**Finding the biaxial strain in the (100) plane that gives FeNiO2 (C2/m) the density we want**

For FeNiO2 (C2/m), we look for the biaxial strain in the (100) plane that brings the density to 6.146 g/cm³, within 0.010 g/cm³. Each run uses revPBE in SIESTA. The settings we can actually compute are -1, 0, +1 and +2 %, and that is the full list.

We start at -1 % and get 6.220 g/cm³. Right now we are too high. Here the physics helps: stretching a crystal usually lowers its density. That points us to +1 %, which gives 6.113 g/cm³. If we draw a straight line through the last two points, it reaches the target near +0.4 %. We run the closest available setting, 0 %, and get 6.171 g/cm³. We end up stuck between 0 % and +1 %. They are neighbours, and 6.146 g/cm³ lies between their results, yet neither is within the tolerance. 0 % comes closest with 6.171 g/cm³. A straight line between the two puts the target at roughly +0.4 %.